Using LDA in GPAW, we searched for the thickness of a hydrogen-capped film with (110) faces at which the electron affinity of SiGe (zinc blende) came to 3.63 eV, within 0.02 eV. The crystal structures used here had been relaxed beforehand with PBEsol. The only settings at which runs could be carried out were 5.9, 9.8, 13.8 and 17.7 Å.

The search began at 5.9 Å, with a result of 3.38 eV.
With the first result too low at the outermost setting, only one direction was left to search. I then ran 13.8 Å, and it gave 3.73 eV.
The target was enclosed by the runs at 5.9 Å and 13.8 Å. A run at 9.8 Å, between them, gave 3.64 eV.
This met the target of 3.63 eV within the tolerance, so the search was complete.

The table below gives every run that was made, in the order in which it was done.

```
thickness (Å),electron affinity (eV)
5.9,3.38
13.8,3.73
9.8,3.64
```